# Picking a crystal by its volume per atom: a look at crystals that contain antimony

Here the goal is a volume per atom of 15.4 Å³, to within 0.5 Å³, and the candidates are 12 crystals that contain antimony. Using PET-OMat-S in UPET, we calculate them one at a time.

What we already know is the mean atomic mass of each crystal:

| candidate | structure | mean atomic mass (u) |
|---|---|---|
| VGaSb4O10 | Cm | 47.98 |
| Sb2As2Te4SeS | Imm2 | 101.48 |
| Ga4InSb3P2 | R3m | 82.09 |
| InSb | rock salt | 118.29 |
| NaSb3O9 | P6/mmm | 40.94 |
| Ga3B2SbAs3N3 | P31m | 51.61 |
| Al2SbP | P3m1 | 51.67 |
| MgSb2O6 | P4_2/mnm | 40.42 |
| Ti6AlBSb | P-6 | 49.64 |
| AlBSbAs | Pc | 58.62 |
| YPt2Sb2 | I4/mmm | 144.52 |
| Y2AgAuSb4 | P-4m2 | 121.21 |

For crystals that contain antimony, earlier results show that mean atomic mass and volume per atom tend to rise together: a higher mean atomic mass mostly means a larger volume per atom. We use this to pick the next candidate.

YPt2Sb2 goes first, and its volume per atom comes out at 23.2 Å³. The value lies above the target. A crystal with a lower mean atomic mass should help, so Sb2As2Te4SeS (101.48 u) is next, giving 27.8 Å³. Sb2As2Te4SeS breaks the rule of thumb. Its result lies further from the target, which shows that the mean atomic mass alone does not decide the outcome. Since the result was above the target, I moved to a lower mean atomic mass and took MgSb2O6 (40.42 u). This gave 11.7 Å³. The linear estimate from the last two results is a mean atomic mass of about 54.45 u. That makes Al2SbP, with 51.67 u, the nearest remaining match, and it gives 25.3 Å³. The last two results, joined by a straight line, reach the target at a mean atomic mass of about 43.48 u. Among the remaining crystals, NaSb3O9 is nearest with 40.94 u, giving 14.8 Å³. A linear estimate from the last two results points to a mean atomic mass near 41.55 u. Of those still untested, VGaSb4O10 is closest at 47.98 u, and it comes out at 15.5 Å³. This is the crystal we were looking for.